The question addressed is which pressure brings the volume per atom of Zr3HfN4 (P-3m1) to 11.363 Å³, within 0.020 Å³. Answers are obtained from PBEsol calculations carried out in VASP 6.6.1. Calculations are available only at the following settings: 0, 4, 8 and 12 GPa.

The first run, at 0 GPa, gives 11.684 Å³. The result up to this point is too high. Given that pressure lowers the volume per atom, the setting 8 GPa is examined next. It gives 11.361 Å³. This value satisfies the tolerance, and the search therefore ends.